**Setting biaxial strain in the (0001) plane for a target static permittivity in LaYO3 (P3m1)**

The question is at which biaxial strain in the (0001) plane the static permittivity of LaYO3 (P3m1) reaches 22.91, within 0.20. Calculations with PBE in Quantum ESPRESSO 7.5 answer it. Each run must use one of the settings -1.2, 0, +1.2 and +2.4 %.

A first calculation at 0 % yields 23.89. The target is lower. With one run only, the way to go is unclear. The next run is at +2.4 %. It gives 27.17.

By a linear estimate, the target lies near -0.7 %. The next run uses -1.2 %, which is nearest. It gives 22.77. The tolerance is met. The search is complete after three runs.